This search looks for the biaxial strain in the (0001) plane at which the volume per atom of ZnO (wurtzite) equals 11.94 Å³, to within 0.02 Å³. All runs are done with Tersoff in LAMMPS. The available settings are 0, +1.2, +2.4 and +3.6 %, and no others can be run.

The first setting is 0 %, and it gives 11.79 Å³. The current result is too low, and stretching a crystal usually gives it more volume. The search therefore continues with +1.2 %, which gives 11.94 Å³. This is within the tolerance, and the search ends after two runs.